A search over crystals that contain cobalt for a set Debye temperature

This example searches among 15 crystals that contain cobalt. The goal is a Debye temperature of 659 K, within 20 K. Each run calculates one candidate with PBEsol in GPAW 26.7.0.

From earlier calculations, each candidate has a known volume per atom. The table gives them.

| candidate | structure | volume per atom (Å³) |
|---|---|---|
| CoPd3 | Cu3Au type | 13.77 |
| Co2P | antifluorite | 11.15 |
| ZrGaCo2 | Heusler | 13.42 |
| HfCo3 | Cu3Au type | 12.47 |
| Al4CoRh2Ru | P4mm | 12.80 |
| Co2IN | P-4m2 | 15.41 |
| CoSi | P2_13 | 10.64 |
| CoNiPt2 | I4/mmm | 12.94 |
| SrCo2 | cubic Laves | 16.49 |
| CoSi2 | fluorite | 12.60 |
| TiCoBi | half-Heusler | 17.54 |
| TiCo3 | Cu3Au type | 11.24 |
| AlCoCu | Pmmm | 14.22 |
| CoIr | P4/mmm | 12.19 |
| CoGe | CsCl type | 12.03 |

What do earlier results tell us? For crystals that contain cobalt, the Debye temperature is mostly lower when the volume per atom is larger. We pick candidates with this in mind. For SrCo2, the first candidate, we get 215 K. The value is below the target. The next candidate should have a smaller volume per atom. We take CoSi, whose volume per atom is 10.64 Å³. The result is 651 K. Done. CoSi gives 651 K, which meets the target of 659 K.